### Selection of a crystal with a given electron affinity from films that contain selenium

Among 14 films that contain selenium, one with an electron affinity of 4.222 eV ± 0.050 eV is to be found. PBEsol calculations in GPAW are made for one candidate at a time. Values of band gap, known for each candidate from previous calculations, are summarised in the following table.

| candidate | crystal structure | film | band gap (eV) |
|---|---|---|---|
| Ge4Sn2Te3Se3(010) | Cm | 6.3 Å | 0.499 |
| BaSe(001) | rock salt | 9.9 Å | 1.806 |
| MgCdSe2(110) | Pmn2_1 | 7.6 Å | 1.088 |
| Mg3TeSeS(100) | Imm2 | 6.4 Å | 2.104 |
| Pb2SeS(100) | Pmn2_1 | 4.3 Å | 1.576 |
| OsSe2(001) | – | 9 Å, Se at the surface | 0.258 |
| LiAgSe(100) | P2_1 | 8.2 Å | 1.620 |
| ZnSe(11-20) | wurtzite | 6.0 Å | 2.320 |
| GeSnTeSe(11-20) | R3m | 6.3 Å | 0.317 |
| SnPb2Te2Se(10-10) | P-3m1 | 15.4 Å | 0.405 |
| BaSeS3(100) | P2_1/m | 21.7 Å | 0.983 |
| LiAsSe2(010) | Cc | 5.4 Å | 0.921 |
| Pb3Se2S(11-20) | P-3m1 | 4.3 Å | 1.562 |
| ZnCd2SeS2(010) | Imm2 | 6.1 Å | 1.609 |

Previous calculations on films that contain selenium mostly show a smaller electron affinity for those with a larger band gap. The search was guided accordingly.

The first candidate is Pb3Se2S(11-20), for which 3.239 eV is obtained. The result is below the target. SnPb2Te2Se(10-10), whose band gap is smaller (0.405 eV), is calculated next, and 3.974 eV is obtained. The value lies below the target, and a candidate with a smaller band gap is taken: OsSe2(001) (0.258 eV), which gives 4.561 eV. Fitting a straight line to the last two results gives a band gap of about 0.343 eV. So GeSnTeSe(11-20) is next, at 0.317 eV. Its result is 4.224 eV. With this, the sought crystal is found, and no further candidates were calculated.